For ZrPbN2 (P3m1), the pressure was sought at which the lattice parameter c equals 7.37 Å, within 0.03 Å. The answer was obtained from LDA calculations in CP2K. The settings at which runs are possible are limited to 0, 1.5, 3, 4.5 and 6 GPa.

The search was started at 1.5 GPa, where 7.11 Å was obtained. Because the result so far was too low and pressure usually shortens the lattice parameters, 0 GPa was chosen next. It gave 7.35 Å. The target of 7.37 Å is met within the tolerance, so no further runs were needed.